Goal: a mean nearest-neighbour distance of 2.66 Å (within 0.01 Å) for Os (hcp), reached by changing the share of Os replaced by Co. Calculations were done with PBEsol in GPAW. Runs were only possible at 0, 16.7, 66.7, 83.3 and 100 %.

The first run, at 16.7 %, gave 2.63 Å.

The value fell short of the target. To find the direction, we added a run at 0 % and obtained 2.67 Å.

With that, the target was met and the search was closed.